Tellurium-doped crystals that contain phosphorus: search for a given substitution energy

Among 13 tellurium-doped crystals that contain phosphorus, we looked for a substitution energy of 1.7 eV to within 0.1 eV, calculating one candidate at a time with r2SCAN in the unnamed plane-wave code. Earlier calculations had given the distance to the site's neighbours for every candidate, as shown in the following table.

| candidate | crystal structure | defect | mean distance to neighbours (Å) |
|---|---|---|---|
| RuP3 | P-1 | Te-doped, cell of 48 atoms | 2.46 |
| In3Sb2P | P3m1 | Te-doped, cell of 24 atoms | 2.93 |
| AlInAsP | Pmm2 | Te-doped, cell of 32 atoms | 2.79 |
| MgGeP2 | I-42d | Te-doped, cell of 32 atoms | 2.73 |
| CuPN2 | I-42d | Te-doped, cell of 32 atoms | 2.37 |
| Mg4P2Se | P4/mmm | Te-doped, cell of 28 atoms | 2.78 |
| Ga3InP4 | Amm2 | Te-doped, cell of 32 atoms | 2.72 |
| CdP2 | Pna2_1 | Te-doped, cell of 24 atoms | 2.60 |
| Ru2PS2Br | P2_1 | Te-doped, cell of 24 atoms | 2.55 |
| Al4SbAs2P | P-42m | Te-doped, cell of 32 atoms | 2.73 |
| In3AgP2Se2 | P-4m2 | Te-doped, cell of 32 atoms | 2.88 |
| Pd3P | Pnma | Te-doped, cell of 32 atoms | 2.63 |
| YAlAsP | Pmm2 | Te-doped, cell of 32 atoms | 2.88 |

The choice followed earlier results for tellurium-doped crystals that contain phosphorus, in which a larger distance to the site's neighbours was mostly accompanied by a lower substitution energy.

1. A first calculation for Te-doped Al4SbAs2P gave 1.3 eV.
2. This was too low, so a crystal with a smaller distance to the site's neighbours came next: Te-doped Ga3InP4, whose distance to the site's neighbours is 2.72 Å. It gave 1.3 eV.
3. The value was below the target. We moved to a smaller distance to the site's neighbours and took Te-doped Pd3P (2.63 Å), which gave 1.7 eV.

This crystal met 1.7 eV, which ended the search after three runs.